**Search over the shear strain between [11-20] and [0001] for a target mean nearest-neighbour distance of GaIn2BiSe6 (R3)**

The aim is a mean nearest-neighbour distance of 2.681 Å for GaIn2BiSe6 (R3), within 0.001 Å. The shear strain between [11-20] and [0001] required is searched for with PBE in VASP. No settings other than 0, +1.8, +3.6 and +5.4 % were considered in the runs.

At +1.8 %, the first run yields 2.687 Å. As the result is too high and its dependence on the setting is not yet known, 0 % is tried as a second point. It yields 2.689 Å. The value moved away from the target with the last step. The setting is taken to the other side, to +3.6 %, and gives 2.685 Å. The last step went the right way but not far enough, so +5.4 %, further on, is tried next. It gives 2.681 Å. The target is thus met within the tolerance after four runs.

The table below gives every run in the order performed.

| strain (%) | mean nearest-neighbour distance (Å) |
|---|---|
| 1.8 | 2.687 |
| 0 | 2.689 |
| 3.6 | 2.685 |
| 5.4 | 2.681 |